### Tuning the electron affinity of Sc3InN4 (I4/mmm) by varying the thickness of a film with (100) faces

This search looked for the thickness of a film with (100) faces that gave Sc3InN4 (I4/mmm) an electron affinity of 2.80 eV, within 0.01 eV. The electron affinity was calculated with PBEsol, using VASP. For this question, the available settings were 4.5, 6.8, 9 and 11.3 Å, and each run used one of these values.

The first run, at 4.5 Å, gave 2.62 eV. Since the first run had been at the end of the available settings and its value was too low, the remaining candidates all lay on one side. Running 6.8 Å next gave 2.75 eV. Moving in the same direction, the next run was made at 9 Å, further on than before. It gave 2.80 eV. Since this lay within the tolerance, no further runs were needed, and three runs had been made in total.